To find the biaxial strain in the (0001) plane that brings the density of GaInP2 (R3m) to 4.19 g/cm³ within 0.01 g/cm³, runs with MACE-MPA-0 in MACE 0.3.16 are made at several settings. Runs could be performed at -1.5, 0, +1.5 and +3 % and at no other settings.

Starting at 0 %, the value obtained is 4.28 g/cm³.

Here the value was too high, and stretching a crystal usually lowers its density. The next setting chosen on that basis was +3 %, giving 4.11 g/cm³.

Drawing a straight line through the last two results puts the target near +1.6 %, so the next run is at +1.5 %, the closest setting available. It gives 4.20 g/cm³.

The result falls within the tolerance, which concluded the search.